To find a crystal among 9 crystals that contain nitrogen with a transverse speed of sound of 2.71 km/s (within 0.04 km/s), candidates were calculated one after another at the r2SCAN+SOC level using the unnamed code. Table entries below give the volume per atom of each candidate as known from earlier calculations.

```
candidate  structure  volume per atom (Å³)
SrTaNO2       Pmc2_1                13.224
GaIn3N4           Pm                14.453
HfN        rock salt                11.569
NbN        rock salt                10.729
Al4PN3         P-43m                12.600
Ga4PN3         P-43m                13.362
SrTaNO2         C2/m                13.178
In4PN3         P-43m                17.821
AlIn3N4           Pm                14.148
```

Since earlier results for crystals that contain nitrogen show that a larger volume per atom mostly goes with a lower transverse speed of sound, the candidates are chosen with this in mind.

The search starts with NbN, which yields a transverse speed of sound of 3.93 km/s. With the result above the target, we turned to Ga4PN3, whose volume per atom of 13.362 Å³ is larger, and found 4.04 km/s. For Ga4PN3, the result moved away from the target rather than toward it, indicating that more than the volume per atom is at play. Being too high, this led us to a candidate with a larger volume per atom, namely In4PN3 (17.821 Å³), for which the calculation gives 2.69 km/s. In4PN3 reaches 2.69 km/s and thus meets the target, after a total of three runs.